Volume per atom of InSbTe2Se (R3m) as a function of strain along [1-100] under uniaxial stress

Problem: find the strain along [1-100] under uniaxial stress for which the volume per atom of InSbTe2Se (R3m) equals 28.234 Å³ within a tolerance of 0.010 Å³. Calculations use LDA in CP2K 2026.2. Consider only -1.5, -0.75, 0, +0.75 and +1.5 %, since runs at any other setting are not possible here.

The first run, at 0 %, gives 28.350 Å³. With the value too high, the next setting is chosen on the side indicated by the fact that stretching a crystal usually gives it more volume. This is −0.75 %, and the result is 28.296 Å³.

Drawing a straight line through the last two results puts the target near −1.61 %. The closest setting available is −1.5 %. It gives 28.240 Å³. The value is accepted. In total, three runs were made.